# Screening crystals that contain sulfur for a chosen volume per atom

Calculations with r2SCAN+rVV10 in the unnamed plane-wave code were run on 10 crystals that contain sulfur, one at a time, to find one whose volume per atom reached 29.775 Å³ within 0.400 Å³.

The mean atomic mass of each candidate was already known:

| candidate | structure | mean atomic mass (u) |
|---|---|---|
| CdCu2SnTe2S2 | Fmm2 | 84.7 |
| In8Te2Se3S3 | P3m1 | 94.2 |
| PtSnSeS3 | P3m1 | 81.5 |
| ZrSeS | P3m1 | 67.4 |
| WMo3Te5S3 | Cm | 100.5 |
| Pb4TeSeS2 | Pm | 137.4 |
| Sn2SeS | Pmn2_1 | 87.1 |
| W2SeS3 | P-3m1 | 90.5 |
| ZrHfSi2S2 | P4mm | 65.0 |
| MgZnCd2S2O2 | Amm2 | 51.3 |

Earlier results for crystals that contain sulfur showed that those with a higher mean atomic mass mostly had a larger volume per atom. This guided the choice of candidates. The first crystal calculated was MgZnCd2S2O2, with a result of 18.726 Å³. Too low, so a crystal with a higher mean atomic mass was taken next: In8Te2Se3S3 (mean atomic mass 94.2 u). It gave 29.664 Å³. The value fell within the tolerance, so the search ended with this crystal.